The aim is the strain along [0001] under uniaxial stress that brings the minimum direct gap of ScAlN2 (P3m1) to 3.56 eV within 0.01 eV. The calculations use r2SCAN in VASP 6.6.1. Calculations are available only at -0.75, 0, +0.75 and +1.5 %.

The first run, at +0.75 %, gives 3.50 eV. With the value too low and only one point available, the direction is unclear. A second run at +1.5 % gives 3.45 eV. A straight line through the last two runs reaches the target at about -0.15 %. The nearest available setting, 0 %, gives 3.56 eV. This result lies within the tolerance, which ends the search after three runs.